Which of the crystals of four elements has the required effective electron mass

The problem is to find which of 9 crystals of four elements has an effective electron mass of 0.345 mₑ, within 0.010 mₑ. The effective electron mass is calculated with r2SCAN in VASP 6.6.1, for one candidate at a time.

The minimum direct gap of each candidate is known from earlier calculations and is listed in the following table.

| candidate | minimum direct gap (eV) |
|---|---|
| Mg2SiSnO6 (R3) | 4.45 |
| ZnCdSi2O6 (R3) | 3.83 |
| Mg5Te2Se2S (Imm2) | 2.63 |
| SnPbBr2F2 (P4mm) | 2.66 |
| Cd6HgTe6Se (Cm) | 0.78 |
| MgZn3CdSe5 (Imm2) | 1.77 |
| InCdAsS (R3m) | 0.52 |
| La3Ti2N3O4 (I-4m2) | 1.41 |
| YSc2InN4 (Pmm2) | 1.17 |

For crystals of four elements, earlier results indicate that the effective electron mass is mostly larger where the minimum direct gap is larger. The choice of candidate is guided accordingly.

The search starts at InCdAsS, whose calculated effective electron mass is 0.057 mₑ.

As the result is too low, we proceed to Mg5Te2Se2S, whose minimum direct gap of 2.63 eV is larger. The calculation gives 0.257 mₑ.

Assuming a straight-line relation between the last two results, we arrive at a minimum direct gap of about 3.56 eV. Taking ZnCdSi2O6, at 3.83 eV the nearest remaining, we find 0.341 mₑ.

The result matches the target of 0.345 mₑ within the tolerance, so this is the crystal we were looking for.